Which of 16 crystals that contain copper has a maximum zone-centre phonon frequency without LO shift of 171.40 cm⁻¹, within 5.00 cm⁻¹? The maximum zone-centre phonon frequency without LO shift is calculated for one candidate at a time with GFN1-xTB in tblite. For each candidate, the mean nearest-neighbour distance is already known from previous calculations and is listed below.

| candidate | structure | mean nearest-neighbour distance (Å) |
|---|---|---|
| Cu4Br3Cl | Pm-3m | 2.67 |
| CuAg3I4 | R-3m | 3.00 |
| CuBr | zinc blende | 2.52 |
| Cu2IBr | Pmc2_1 | 2.58 |
| Cu5Cl4F | I4/mmm | 2.38 |
| Cu3AuCl4 | I4/mmm | 2.55 |
| CuAgCl2 | P3m1 | 2.43 |
| LiZr4CuS8 | F-43m | 2.41 |
| CuAg3Cl4 | R-3m | 2.70 |
| Cu3IBr2 | P-3m1 | 2.77 |
| Cu2ICl | R-3m | 2.70 |
| Cu2BrCl | P3m1 | 2.42 |
| CuCl | zinc blende | 2.38 |
| CuAg3Cl4 | P-43m | 2.46 |
| Cu5AuCl6 | R3 | 2.40 |
| Cu2HgBr4 | I-42m | 2.52 |

The choice of candidates is guided by earlier results for crystals that contain copper: there, a larger mean nearest-neighbour distance mostly comes with a lower maximum zone-centre phonon frequency without LO shift.

1. The first calculation is for Cu2HgBr4. Its maximum zone-centre phonon frequency without LO shift comes out as 181.74 cm⁻¹.
2. The result is above the target. The search therefore moves to a crystal with a larger mean nearest-neighbour distance, Cu2IBr (2.58 Å), which gives 191.04 cm⁻¹.
3. The calculation for Cu2IBr did not follow the rule of thumb and moved away from the target. This means the mean nearest-neighbour distance does not account for everything, and further candidates are tried. Since the value is too high, a candidate with a larger mean nearest-neighbour distance is chosen next. This is Cu4Br3Cl, whose mean nearest-neighbour distance is 2.67 Å, and its result is 175.46 cm⁻¹.

This crystal is the one that was looked for, so the search ends here.